**Adjusting biaxial strain in the (100) plane to reach a set minimum direct gap for BaClF (P4/nmm)**

For BaClF (P4/nmm), the biaxial strain in the (100) plane that gives a minimum direct gap of 9.354 eV, within 0.005 eV, is sought here with GLLB-SC in GPAW. Before these calculations, all structures were relaxed with PBEsol. The accessible settings are limited to -1.5, -1, -0.5 and 0 %, and no intermediate values can be run.

The first run, at −1.5 %, gives 9.259 eV. Because the opening run used the extreme setting and fell short of the target, the remaining options all lie on one side of it. Next in line is −0.5 %, with a result of 9.297 eV. A run further on, at 0 %, follows because the last step went the right way but stopped short. It gives 9.356 eV. The search is complete, since this value is within the tolerance. An interpolation between the runs places exactly 9.354 eV at about −0.017 %.